Matching a wanted volume per atom among crystals that contain palladium

We have 10 crystals that contain palladium and want one with a volume per atom of 12.00 Å³, give or take 0.09 Å³. Each candidate gets its own EAM calculation in LAMMPS.

The following table gives the known mean atomic mass of each candidate.

```
candidate	structure	mean atomic mass (u)
Fe2Co2NiPd	P3m1	66
Co2Ni3Pd2Pt	Pmm2	88
NiPd2Pt2	Cm	132
Fe2Co2Ni2PdPt	R3m	81
Fe3CoNi4Pd4	Pmm2	74
Fe2Co6Ni6PdPt	I4mm	70
Fe2Ni5Pd	I4/mmm	64
Cu3Pd	Pmmm	74
TaPd3	P6_3/mmc	125
FeCo2Pd3	Pmm2	82
```

For crystals that contain palladium, earlier results link the two properties: where the mean atomic mass is higher, the volume per atom is mostly larger too. That pattern steers the search.

Cu3Pd goes first, with a volume per atom of 12.72 Å³.

That is too high, so we pick a crystal with a lower mean atomic mass: Fe2Ni5Pd, with 64 u. It gives 11.70 Å³.

A straight line through the last two results puts the target at a mean atomic mass of about 67 u. Of the remaining candidates, Fe2Co2NiPd comes nearest with 66 u, and it gives 11.99 Å³.

This crystal fits the target, and the search finishes after three runs.